# Target mean nearest-neighbour distance of Ni3W2Si (P6_3/mmc) and the corresponding strain along [0001] under uniaxial stress

For Ni3W2Si (P6_3/mmc), the strain along [0001] under uniaxial stress that brings the mean nearest-neighbour distance to 2.450 Å within 0.001 Å was sought through calculations with PBE in the unnamed code. Results can be obtained at -1.5, -1, -0.5 and 0 %, and at no other settings.

At 0 %, the first calculation yielded 2.469 Å.

Because stretching a crystal usually moves its atoms apart, a value that is too high indicates on which side the next setting should lie. Accordingly, -1 % was tried, with a result of 2.458 Å.

According to a straight line through the two latest results, the target lies at about -1.73 %. At -1.5 %, the nearest possible setting, 2.450 Å was obtained.

With this, the target was reached to within the tolerance after three runs in total.

The calculations described above are collected in the table that follows, in the order in which they were made.

```
strain (%)  mean nearest-neighbour distance (Å)
0                                         2.469
-1                                        2.458
-1.5                                      2.450
```